This memo describes a search among 9 crystals that contain tantalum for a crystal whose transverse speed of sound is 2.716 km/s, within 0.080 km/s. Each candidate is calculated in turn with PBEsol in ABINIT.

Below is a table of the candidates and their known mean atomic mass.

```
candidate         structure  mean atomic mass (u)
TaRuW2                F-43m                   162
TaNbW2                F-43m                   160
TaW2Mo                F-43m                   161
TaNbIr6               Fm-3m                   178
ZrTaCN               P4/mmm                    75
TiTaAl6                Cmmm                    49
KTaO3      cubic perovskite                    54
Ta2PbO6               P-31m                    74
TaC               rock salt                    96
```

Earlier results for crystals that contain tantalum show that those with a higher mean atomic mass mostly have a lower transverse speed of sound. This guides the choice of candidates.

The search begins with TiTaAl6. Its transverse speed of sound is 4.464 km/s. The result is above the target. We therefore move to a crystal with a higher mean atomic mass, namely TaW2Mo (161 u), which gives 2.758 km/s. That value is close enough to 2.716 km/s, so this crystal is the one sought, found after two runs.